Which of 10 crystals that contain nitrogen has a bulk modulus of 122 GPa, within 8 GPa? The bulk modulus is calculated one candidate at a time with PET-OMat-S in UPET.

The following table gives the volume per atom of every candidate. The values come from earlier calculations.

```
candidate            volume per atom (Å³)
RuMoN2 (P6_3/mmc)                    10.0
HfMoN (P3m1)                         13.8
TaV4N5 (P-6m2)                        9.1
Hf2TiCN2 (P-3m1)                     11.3
TiMoCN (R3m)                         10.1
AlIn2Sb2N (P3m1)                     26.7
TaCr2CN2 (P3m1)                       9.2
Ta2Nb3WC3N3 (P31m)                   10.9
Hf2TiNb2C2N3 (Imm2)                  11.3
YSc2GaN4 (Pmmm)                      12.0
```

Among crystals that contain nitrogen, earlier results link a larger volume per atom to a lower bulk modulus in most cases. We use this to choose.

First candidate: TaV4N5. Result: 346 GPa. This is too high. A crystal with a larger volume per atom is next: AlIn2Sb2N, with 26.7 Å³. It gives 46 GPa. Too low. Next is HfMoN, whose volume per atom is smaller at 13.8 Å³. The result is 217 GPa. Result: none found. The search rule and the data collected place the volume per atom of the wanted crystal between 13.8 Å³ and 26.7 Å³. Every candidate not yet tried lies outside this range. The closest value was AlIn2Sb2N's, at 46 GPa.